Question: which of 14 crystals of space group Pm has a refractive index of 2.294, within 0.020? The refractive index is calculated with PBE in the unnamed plane-wave code, one candidate at a time.

Each candidate's band gap, as found in earlier calculations, is given in the table.

| candidate | band gap (eV) |
|---|---|
| ZrSi2N4 | 2.14 |
| ZrAsPS6 | 1.18 |
| GeSnPb2Cl8 | 2.89 |
| Si7SnC8 | 1.51 |
| Si4GePbN8 | 1.43 |
| KNaH2S2 | 2.87 |
| Si5GeN8 | 3.90 |
| Si2GeN4 | 3.48 |
| Hf5GeN8 | 1.26 |
| HfSi4GeN8 | 2.68 |
| Zr2AsP3S12 | 1.28 |
| Ga3AlN4 | 2.21 |
| SiGe5N8 | 2.23 |
| Al3InN4 | 2.01 |

In earlier results for crystals of space group Pm, band gaps and refractive indices mostly move in opposite directions. A larger band gap thus suggests a lower refractive index. For Si2GeN4, the first candidate, the refractive index is 2.134. The value falls short of the target, so the choice moves to a smaller band gap. GeSnPb2Cl8 (2.89 eV) gives 2.020. GeSnPb2Cl8 moved the result away from the target, against the rule of thumb. So band gap is not all that counts. The search continues. To raise the result, the next crystal has a smaller band gap: Al3InN4, 2.01 eV, giving 2.300. This is the crystal sought, and the search stops here after three runs.